The biaxial strain in the (001) plane is sought at which SrRuO3 (Imma) has an in-plane stress of 7.02 GPa, to within 0.80 GPa. The in-plane stress is calculated with PBEsol using Quantum ESPRESSO. Runs can be performed at -3, -1.5, +1.5 and +3 %, and at no other setting.

Run 1 is made at -1.5 % and gives -4.43 GPa. It is known that more stretching needs more tensile stress. As the value was too low, the search moved to +1.5 %, and the result was 3.98 GPa. A linear estimate based on the last two runs points to about +2.6 %, and the nearest available setting, +3 %, yields 7.54 GPa. The deviation from the target is within the tolerance. The search therefore ends.